### Mean nearest-neighbour distance of crystals that contain copper and selection of a candidate

This search concerns 12 crystals that contain copper, of which one with a mean nearest-neighbour distance within 0.03 Å of 2.73 Å is to be found. Each candidate is evaluated separately in Quantum ESPRESSO 7.5 with LDA.

The table below lists the candidates together with their mean atomic mass, which is available beforehand.

| candidate | mean atomic mass (u) |
|---|---|
| AlCuAg2 (P4/mmm) | 77 |
| Ti3AlCu2 (Pmmn) | 50 |
| InCu2Au (P-3m1) | 110 |
| Ni2CuRh (Cmmm) | 71 |
| LiCu2Ge (Heusler) | 52 |
| CuHg3 (Cu3Au type) | 166 |
| LaCu2Si2 (Fmmm) | 64 |
| Zn2CuO3 (P3m1) | 40 |
| ZnCu3 (R-3m) | 64 |
| Al2CuRh (Heusler) | 55 |
| ZrInCu2 (Heusler) | 83 |
| Cu2NF (P-4m2) | 40 |

For crystals that contain copper, earlier results indicate that the mean nearest-neighbour distance is mostly larger where the mean atomic mass is higher. The candidates are chosen on this basis. Starting with LaCu2Si2, a value of 2.53 Å was obtained. As the last result is too low, ZrInCu2, with a higher mean atomic mass (83 u), was calculated next and gave 2.71 Å. With this result inside the tolerance, the search among the crystals was concluded after two runs.